A target band gap among crystals that contain nitrogen

Here are 8 crystals that contain nitrogen. We want one whose band gap comes to 3.1 eV, within 0.2 eV. Candidates are calculated one after another with BLYP in VASP 6.6.1. These calculations start from structures relaxed with r2SCAN. Each candidate comes with a known mean atomic mass:

| candidate | structure | mean atomic mass (u) |
|---|---|---|
| Si3GeN4O2 | P1 | 24 |
| Ga3PN2 | R3 | 45 |
| SiGe3N4O2 | P1 | 33 |
| TiNb4VN6 | Pmm2 | 46 |
| ScAlN2 | C2/m | 25 |
| Sc3In2N5 | Immm | 43 |
| TaNb5N6 | P-6m2 | 61 |
| Si2N2O | Cmc2_1 | 20 |

In earlier results for crystals that contain nitrogen, those with a higher mean atomic mass mostly had a smaller band gap. This rule shapes which candidate comes next. We start with Si2N2O. The calculation gives 5.2 eV. That is too high, so the next candidate should have a higher mean atomic mass. The choice is SiGe3N4O2, whose mean atomic mass is 33 u. It gives 3.4 eV. This is above the target. A candidate with a higher mean atomic mass should help, and Sc3In2N5 has one, at 43 u. Its result is 1.1 eV. The search ends here without a match. Judging by the results so far and the rule that guided the search, the wanted crystal should have a mean atomic mass between 33 u and 43 u. None of the untried candidates falls in that range. The closest result came from SiGe3N4O2, with 3.4 eV.